This search goes through 9 crystals of two elements until one reaches a mean nearest-neighbour distance of 2.3768 Å within 0.0100 Å. Calculations use MS2 in VASP 6.6.1, one candidate at a time. The mean atomic mass of each candidate is already known:

```
candidate         mean atomic mass (u)
AgRu (CsCl type)                104.47
MnGa4 (Im-3m)                    66.77
AlRu (P2_13)                     64.03
InSb (wurtzite)                 118.29
Ge4Sn (I-4m2)                    81.85
TaCo (WC type)                  119.94
LaH2 (fluorite)                  46.98
PdPt (R-3m)                     150.75
GeO2 (P6_222)                    34.88
```

Previous results for crystals of two elements show mean atomic mass and mean nearest-neighbour distance rising together in most cases, with a higher mean atomic mass usually paired with a larger mean nearest-neighbour distance. This guides the selection.

We start with PdPt. Its mean nearest-neighbour distance comes out as 2.7460 Å.

Above the target, so the search turns to a lower mean atomic mass. AgRu, at 104.47 u, yields 2.6883 Å.

Too high. The next candidate, MnGa4, has a lower mean atomic mass of 66.77 u and gives 2.3789 Å.

This is the crystal the search was looking for.